**Matching a wanted mean nearest-neighbour distance within crystals of space group Cm**

The aim is to find, among 15 crystals of space group Cm, one with a mean nearest-neighbour distance of 2.15 Å to within 0.03 Å. Each candidate is calculated in turn with MACE-MPA-0 in MACE. For every candidate, the mean atomic mass is known beforehand and given below.

```
candidate	mean atomic mass (u)
Al3GaInAs3P2	55.2
Co5Pt3Si8	69.0
GaIn5As6	91.1
Al3In2As4N	62.4
Ag2As2Te3S3	84.5
MgZnCd2O4	47.3
GaIn5AsN5	65.7
CaMg5Se6	53.0
AlGaInAs3	72.7
GaBiO3	65.3
Al5CoCu	36.8
Ga2B3As2N3	36.4
LuY2ScO6	49.4
CaZnCd2O4	49.3
Al3Ga3Bi2SbAs3	87.9
```

The choice is guided by earlier results for crystals of space group Cm: where the mean atomic mass is higher, the mean nearest-neighbour distance is mostly larger as well. We begin with CaZnCd2O4, which gives 2.10 Å. Too low. The next choice is CaMg5Se6, whose mean atomic mass of 53.0 u is higher, and its result is 2.61 Å. From the last two results, a linear estimate points to a mean atomic mass of roughly 49.7 u. Among those left, LuY2ScO6 is closest with 49.4 u. It returns 2.14 Å. The result for LuY2ScO6, 2.14 Å, is close enough to 2.15 Å. That ends the search after three runs.